Searching crystals that contain titanium for a given electronic permittivity

Among 16 crystals that contain titanium, one is wanted with an electronic permittivity of 10.5, give or take 0.3. The electronic permittivity comes from PBEsol calculations in VASP, run for one candidate at a time. From earlier calculations, the candidates have the following values of band gap.

```
candidate      structure  band gap (eV)
TiGeO4             I-4m2            2.5
Y2Ti2O7            Fd-3m            2.8
TiSi3C4            P-43m            1.8
TiC2O6                C2            3.3
TiO2            P4_2/mnm            1.8
HfTiO4              Cmmm            2.1
TiSi2O6             C222            4.2
Ti3GeO8               P2            2.1
MgTiAl2O6            R-3            3.2
BaSrTiSnO6           I-4            3.0
TiSnO3              Amm2            1.2
Ti3GeO8             Cmmm            1.5
TiIrSb      half-Heusler            0.8
HfTiGe2O8           C2/m            1.4
NaTi2BiO6             R3            2.7
ZrTiO4            I4_1md            2.3
```

The choice here is guided by earlier results for crystals that contain titanium, where a larger band gap has mostly come with a lower electronic permittivity.

1. A first calculation for TiIrSb yields an electronic permittivity of 17.9.
2. That is above the target. Next comes NaTi2BiO6, with a larger band gap of 2.7 eV, and it gives 6.7.
3. Too low. Moving to a smaller band gap, the next choice is TiSi3C4 (1.8 eV), which yields 10.6.

That matches 10.5 within the tolerance, so this crystal is the one sought, found after three runs.